Target: a minimum direct gap of 4.62 eV, within 0.10 eV, among 11 crystals that contain aluminium. Candidates are computed one by one using optB88-vdW in SIESTA 5.4.2.

Earlier calculations give the formation energy of each candidate:

| candidate | structure | formation energy (eV/atom) |
|---|---|---|
| Al4Se3S | P3m1 | -0.929 |
| Al2TeSe | Cm | -0.671 |
| LiAlO2 | P4_12_12 | -2.992 |
| LaLuAl2O6 | R32 | -3.633 |
| LaAlO3 | cubic perovskite | -3.666 |
| LuAlGa2Se6 | R3 | -0.896 |
| AlGaIn2O6 | Cm | -2.190 |
| LaAlO3 | R-3c | -3.681 |
| YAlN2 | P3m1 | -1.693 |
| Al3B5N8 | Imm2 | -1.087 |
| NaLiAl2O4 | C222_1 | -2.909 |

For crystals that contain aluminium, earlier results mostly pair a higher formation energy with a smaller minimum direct gap, and this guides the search. The first candidate is Al2TeSe, with a minimum direct gap of 1.25 eV. Below the target, hence LaLuAl2O6 next, whose formation energy of -3.633 eV/atom is lower. Result: 4.78 eV. Since the value is too high, we pick NaLiAl2O4 with its higher formation energy (-2.909 eV/atom) and obtain 4.10 eV. Too low. Next is LiAlO2, with the lower formation energy of -2.992 eV/atom, giving 4.62 eV. That matches 4.62 eV within tolerance, and this crystal is the one looked for, found after four runs.